Finding the pressure that gives Al2Cu5Pt (R-3m) a wanted density

Our aim is to tune the pressure until the density of Al2Cu5Pt (R-3m) equals 9.29 g/cm³ within 0.02 g/cm³, with every step computed using EAM in LAMMPS 22 Jul 2025. The settings available for the runs are limited to 0, 2, 4 and 6 GPa.

At 0 GPa, the initial run gives a value of 9.12 g/cm³.

The result up to this point is too low. It is known that pressure raises the density, so the setting has to be shifted accordingly, and with 2 GPa the calculation gives 9.29 g/cm³.

This lies within the tolerance of the target, so the search ends here.